# Screening crystals of space group Fmmm by mean nearest-neighbour distance

Question: which of these 10 crystals of space group Fmmm reaches a mean nearest-neighbour distance of 2.443 Å, within 0.020 Å? We answer it with PET-OMat-S in UPET, one candidate per run.

We already know the mean atomic mass of all candidates. The table gives it.

| candidate | mean atomic mass (u) |
|---|---|
| InTlAsBr | 118.5 |
| InTlAsCl | 107.4 |
| MnFe4 | 55.7 |
| CaSbI | 96.2 |
| MnCo2 | 57.6 |
| GeSn | 95.7 |
| Nb3Al7Ru2 | 55.8 |
| GaInTeS | 86.1 |
| InTlAsI | 130.3 |
| NaPdPb | 112.2 |

Earlier results for crystals of space group Fmmm show a pattern. Those with a higher mean atomic mass mostly have a larger mean nearest-neighbour distance. This guides our choice. The first candidate is InTlAsCl. The calculation gives 2.853 Å. This is too high. So we pick a crystal with a lower mean atomic mass: MnFe4, with 55.7 u. It gives 2.439 Å. This matches the target of 2.443 Å. The search ends here.